The aim here is to find which of 14 crystals that contain phosphorus has an estimated Vickers hardness of 3.90 GPa within 0.40 GPa, calculating the estimated Vickers hardness with LDA in VASP 6.6.1 for one candidate at a time. The table below lists the bulk modulus of each candidate, as known from earlier calculations.

<table>
<tr><th>candidate</th><th>structure</th><th>bulk modulus (GPa)</th></tr>
<tr><td>Al5SbAs2P2</td><td>I-4m2</td><td>75.7</td></tr>
<tr><td>GaInP2</td><td>P-4m2</td><td>79.2</td></tr>
<tr><td>AlB3As2P2</td><td>R3m</td><td>129.3</td></tr>
<tr><td>In3AsP2</td><td>P6_3mc</td><td>67.0</td></tr>
<tr><td>AlGa4As3P2</td><td>R3m</td><td>80.8</td></tr>
<tr><td>BP</td><td>wurtzite</td><td>175.2</td></tr>
<tr><td>GaIn2P3</td><td>Imm2</td><td>76.3</td></tr>
<tr><td>Al4Sb2AsP</td><td>I-4</td><td>67.9</td></tr>
<tr><td>In2BAsP2</td><td>Imm2</td><td>85.4</td></tr>
<tr><td>Al3SbAsP</td><td>Imm2</td><td>71.7</td></tr>
<tr><td>In2SbP</td><td>P-4m2</td><td>56.1</td></tr>
<tr><td>Al3PN2</td><td>Imm2</td><td>151.6</td></tr>
<tr><td>B6Sb5P</td><td>P3m1</td><td>117.1</td></tr>
<tr><td>Ga3As2P</td><td>I-4m2</td><td>79.7</td></tr>
</table>

For crystals that contain phosphorus, previous results indicate that the estimated Vickers hardness is mostly higher when the bulk modulus is higher, and the search made use of this.

The first candidate is GaIn2P3, whose estimated Vickers hardness comes out as 5.96 GPa.

To bring the value down, the search moves to a lower bulk modulus and takes In3AsP2 (67.0 GPa), which gives 4.75 GPa.

A straight line through the last two results puts the target at a bulk modulus of about 60.5 GPa. Of the candidates left, In2SbP comes nearest, at 56.1 GPa, and it gives 3.81 GPa.

This crystal meets the target within the tolerance and ends the search.